What share of Mo replaced by Pb gives WMo (CsCl type) the wanted lattice parameter a

I search for the share of Mo replaced by Pb that gives WMo (CsCl type) a lattice parameter a of 3.165 Å (tolerance 0.005 Å), calculating with EAM in LAMMPS. I can only run the calculations at 0, 6.25, 12.5 and 25 %.

Run 1, at 25 %, gives 3.269 Å. With the first run at an end of the range and its value too high, only settings on one side remain. I tried 6.25 % and got 3.194 Å. Still short of the target in the same direction, so next is 0 %. Result: 3.168 Å. The result matches the target of 3.165 Å closely enough, so I end the search.